The question here is which of 12 crystals that contain aluminium has a minimum direct gap of 2.356 eV, to within 0.100 eV. We calculate the minimum direct gap for one candidate at a time with LDA (VWN) in FLEUR. The crystal structures were relaxed beforehand with PBEsol. The following table lists the candidates together with their mean atomic mass, known beforehand.

| candidate | mean atomic mass (u) |
|---|---|
| ScAl2GaN4 (R3m) | 28.1 |
| Sc3Al2InN6 (P3m1) | 32.3 |
| Al4C3 (R-3m) | 20.6 |
| AlH3 (R-3c) | 7.5 |
| Al2GaN3 (I-4m2) | 27.6 |
| Sc2AlN3 (Immm) | 26.5 |
| Al2SbP (R3m) | 51.7 |
| AlInO3 (R-3) | 38.0 |
| Y2AlN3 (I4/mmm) | 41.1 |
| Al2AsP (R3m) | 40.0 |
| Al2InSb2As (I-4m2) | 81.2 |
| AlB2Sb3 (Imm2) | 69.0 |

The choice is guided by earlier results for crystals that contain aluminium, in which candidates with a higher mean atomic mass mostly have a smaller minimum direct gap.

A first calculation, for Al2SbP, yields a minimum direct gap of 0.312 eV. The result is too low. Choosing a lower mean atomic mass, we take Al4C3, whose mean atomic mass is 20.6 u, and get 2.012 eV. From a straight line through the last two results, the mean atomic mass we want is about 14.3 u. The nearest remaining candidate is AlH3 (7.5 u), giving 2.312 eV. The result meets the target of 2.356 eV, so this is the crystal we wanted.